## Finding the thickness of a film with (10-10) faces that gives MnNiTe2 (P-3m1) the density of states near the Fermi level I want

To find the thickness of a film with (10-10) faces at which MnNiTe2 (P-3m1) has a density of states near the Fermi level of 0.730 states/eV per atom (within 0.009 states/eV per atom), I ran a series of PBEsol calculations with GPAW. Only 3.5, 6.9, 10.4 and 13.9 Å are available as settings for the runs.

At 13.9 Å, the first result is 0.541 states/eV per atom. The first run used the setting at the very end of the range, and its result was too low, so the search continued with the settings on the only side left, beginning with 10.4 Å. It gave 0.574 states/eV per atom.

Continuing in the same direction to 6.9 Å, since the previous step did not go far enough, gives 0.604 states/eV per atom. Since the value moved the right way but fell short, 3.5 Å comes next and gives 0.727 states/eV per atom. The result is within the tolerance, which ends the search after four runs.